### Search over biaxial strain in the (001) plane for a target volume per atom in LiCuBr2 (P-4m2)

The task is to find the biaxial strain in the (001) plane at which the volume per atom of LiCuBr2 (P-4m2) reaches 21.89 Å³, within 0.01 Å³, using PBE+D3(BJ) calculations in VASP 6.6.1. Only the settings -1.5, -0.75, 0, +0.75 and +1.5 % were available for the runs.

The first run, at -0.75 %, gives 21.85 Å³. So far the result is too low, and because stretching a crystal usually gives it more volume, the search moves to +0.75 %. There the calculation gives 21.92 Å³. Drawing a straight line through the last two results puts the target at about +0.11 %. Of the available settings, 0 % is nearest, and it gives 21.89 Å³. That result lies close enough to 21.89 Å³, so no further run is needed.

The complete set of runs, in the order in which they were made, is given in the table below.

| strain (%) | volume per atom (Å³) |
|---|---|
| -0.75 | 21.85 |
| 0.75 | 21.92 |
| 0 | 21.89 |